For ScAlN2 (P-4m2), we want an isotopically pure lattice thermal conductivity at 300 K of 80.3 W/(m K) (within 0.3 W/(m K)) and ask which biaxial strain in the (100) plane gives it. Calculations with PBEsol in VASP 6.6.1 were used to find out. Only the settings -0.75, 0, +0.75 and +1.5 % were possible for the runs.

The run at 0 % comes out at 83.3 W/(m K). The result is too high. With only one point the direction is unclear, so we checked +0.75 % as well: 80.4 W/(m K). That lies within the tolerance of the target, so no more runs are needed.